The question is at which pressure the lattice parameter c of GaB5P2N4 (Cm) reaches 8.48 Å, within 0.03 Å. Calculations with LDA in CP2K 2026.2 answer it. Each run must use one of the settings 0, 0.5, 1 and 2 GPa.

Starting at 0 GPa gives a value of 9.00 Å. The result up to now is too high. The relevant fact is that pressure usually shortens the lattice parameters. This points toward 0.5 GPa. At 0.5 GPa the value is 8.84 Å. By a linear estimate, the target lies near 1.62 GPa. The next run uses 2 GPa, which is nearest. It gives 8.48 Å. This lies within the tolerance, and the search ends.